# Which biaxial strain in the (001) plane gives Sr2MgWO6 (I4/m) the band gap I want

The question here is which biaxial strain in the (001) plane gives Sr2MgWO6 (I4/m) a band gap of 3.567 eV, within 0.008 eV. I calculated it with r2SCAN in the unnamed code. I have -3, -2, -1 and 0 % to choose from when setting up runs, and nothing in between.

I started at -2 %, which gives 3.553 eV. Since the result is too low and I could not yet tell which way to move, I tried -1 %: 3.501 eV. Wrong direction. Next is -3 %, on the other side, giving 3.591 eV. Result of the search: no setting fits. 3.567 eV falls between the results for the neighbouring settings -3 % and -2 %, outside the tolerance of both. Closest is -2 % (3.553 eV). A straight line through the two results crosses the target at about -2.4 %.